For Si7Ge (Pm), I'm looking for the strain along [001] under uniaxial stress that gives a density of 2.68 g/cm³ ± 0.01 g/cm³, using r2SCAN in GPAW. The settings we could run are -2.4, -1.2, 0, +1.2 and +2.4 %. Nothing in between was computed.

Run 1 at 0 % comes out at 2.72 g/cm³.

Stretching a crystal usually lowers its density. Given that the value is too high, +2.4 % is the sensible next setting, and it gives 2.68 g/cm³.

With 2.68 g/cm³ at +2.4 %, the target is met. The search took two runs in all.